Goal: the biaxial strain in the (001) plane at which the Fermi velocity of Zr2CN (P4/mmm) reaches 8.020 ×10⁵ m/s, within 0.020 ×10⁵ m/s. Calculations use PBE in VASP 6.6.1. The choice is limited to -2.4, -1.2, 0, +1.2 and +2.4 %. Runs at other settings are not possible.

The first run is at 0 %. It gives 7.898 ×10⁵ m/s. The value lies below the target. A second run at −1.2 % should show the direction. It gives 7.973 ×10⁵ m/s. The last two points on a straight line give about −2.0 % for the target. The run goes to −2.4 %, the nearest option, and gives 8.059 ×10⁵ m/s. No setting reaches the target of 8.020 ×10⁵ m/s. The neighbouring settings −2.4 % and −1.2 % give results on either side of it. Neither result is within the tolerance. The closer one is −2.4 %, with 8.059 ×10⁵ m/s. A straight line between the two results reaches the target at about −1.9 %.